Objective: find the biaxial strain in the (001) plane at which the volume per atom of W3Si4Ge2 (Cm) reaches 14.73 Å³ within 0.02 Å³. Each run is a PBE calculation in VASP. Runs are available only at the following settings: 0, +0.75, +1.5 and +2.25 %.

The initial calculation at 0 % yields 14.25 Å³.

Because stretching a crystal usually gives it more volume, and the value obtained so far is too low, the search moves to +1.5 %. This run gives 14.58 Å³.

A straight line through the last two runs reaches the target at about +2.18 %. The nearest available setting is +2.25 %, which gives 14.74 Å³.

This meets the target: at +2.25 % the value is 14.74 Å³. The search used three runs.

All runs described above are listed below in order of execution.

```
strain (%)  volume per atom (Å³)
0                          14.25
1.5                        14.58
2.25                       14.74
```